**Biaxial strain in the (001) plane and the mean nearest-neighbour distance of Ta3NbO10 (Cm)**

The task is to find the biaxial strain in the (001) plane that brings the mean nearest-neighbour distance of Ta3NbO10 (Cm) to 1.9383 Å. A deviation of up to 0.0020 Å is accepted. We use PBEsol in VASP. The calculations can be done at -1.6, -0.8, 0, +0.8 and +1.6 % only.

We start at 0 %. The result is 1.9306 Å.

A value that is too low calls for a change of setting. Since stretching a crystal usually moves its atoms apart, the change went toward +0.8 %. This gave 1.9373 Å. This meets the target of 1.9383 Å within the tolerance. The search ends after two runs.